The question is which of 14 crystals of space group P4/mmm that contain nickel has a maximum zone-centre phonon frequency without LO shift of 124.99 cm⁻¹, within 20.00 cm⁻¹. Candidates were calculated one after another with CHGNet 0.3.0 using the chgnet package.

The following table gives the mean nearest-neighbour distance of the candidates, taken from earlier calculations.

| candidate | mean nearest-neighbour distance (Å) |
|---|---|
| La2NiSnO6 | 2.139 |
| La2AlNiO6 | 2.059 |
| NiCu | 2.500 |
| NiPt | 2.640 |
| La2TiNiO6 | 2.090 |
| NiRu | 2.591 |
| MnNi | 2.525 |
| Al2NiPt | 2.558 |
| FeNi | 2.486 |
| NiSnPF | 2.231 |
| Ba2VNiO6 | 2.102 |
| CoNi | 2.449 |
| CoNiSi4 | 2.321 |
| NiW | 2.635 |

Among crystals of space group P4/mmm that contain nickel, a larger mean nearest-neighbour distance has been found in earlier results to go mostly with a lower maximum zone-centre phonon frequency without LO shift, and the choice of candidates was guided accordingly. For CoNiSi4, the first candidate, the calculation gave 333.41 cm⁻¹. A crystal with a larger mean nearest-neighbour distance was needed after this high value, and MnNi, at 2.525 Å, was calculated, giving 129.83 cm⁻¹. With this, the sought crystal was found after two runs in total.